Calculations with CHGNet 0.3.0+D3(BJ) in the chgnet package are used, one candidate at a time, to find which of 9 crystals that contain sulfur reaches a maximum zone-centre phonon frequency without LO shift of 315 cm⁻¹, allowing 7 cm⁻¹.

Values of the volume per atom from earlier calculations are available for all candidates and are shown below.

| candidate | volume per atom (Å³) |
|---|---|
| ZrS2 (CdI2 type) | 22.76 |
| ZnS (wurtzite) | 19.55 |
| Cd2SeS (P-4m2) | 26.89 |
| CdHgS2 (P-4m2) | 25.62 |
| Cd2SeS (P3m1) | 26.95 |
| Zn2SeS (P3m1) | 21.10 |
| W3MoS8 (P-6m2) | 17.69 |
| ZnHgSeS (P3m1) | 24.21 |
| TiS3 (P2_1/m) | 17.71 |

Earlier results for crystals that contain sulfur point to a tendency for the maximum zone-centre phonon frequency without LO shift to be lower when the volume per atom is larger, and the search makes use of this.

First to be calculated is Cd2SeS (P-4m2), which comes out at 223 cm⁻¹.

The value is too low, which points to a smaller volume per atom. The next choice, ZrS2 at 22.76 Å³, yields 313 cm⁻¹.

This meets the target of 315 cm⁻¹ within the tolerance, so this crystal is the match, after two runs.